Our task is to find, among 8 films with (010) faces that contain antimony, a crystal whose electron affinity equals 3.876 eV within 0.008 eV. Calculations with LAK in VASP are carried out for one candidate at a time. The crystal structures used here had previously been relaxed with r2SCAN.

The band gap of each candidate is known from earlier calculations and is listed in the following table.

\begin{tabular}{lrrr}
\hline
candidate & crystal structure & film & band gap (eV) \\
\hline
AlGa2Sb2As(010) & Imm2 & 8.6 Å & 1.04 \\
GaIn2Sb3(010) & Imm2 & 20.3 Å & 0.58 \\
Ge2BiSbTe5(010) & Cm & 12.1 Å & 0.69 \\
Al5SbAs2P2(010) & Imm2 & 4.0 Å & 1.73 \\
Al2Ga3InSb6(010) & Cm & 13.1 Å & 0.94 \\
Al2GaSb3(010) & Imm2 & 19.6 Å & 1.00 \\
Al4GaSb5(010) & Imm2 & 10.9 Å & 0.97 \\
CdSb(010) & Pbca & 12.4 Å & 0.82 \\
\hline
\end{tabular}

Among films with (010) faces that contain antimony, a larger band gap has mostly gone together with a smaller electron affinity in earlier results. We use this tendency to choose among the candidates. We begin with Al4GaSb5(010), for which the calculation gives 3.968 eV. As the result is too high, we proceed to AlGa2Sb2As(010), whose band gap of 1.04 eV is larger. The calculation gives 3.797 eV. A linear estimate from the last two results places the target near a band gap of 1.01 eV. The closest remaining candidate is Al2GaSb3(010), with 1.00 eV. It yields 3.873 eV. The result matches the target of 3.876 eV within the tolerance, so this is the crystal we were looking for.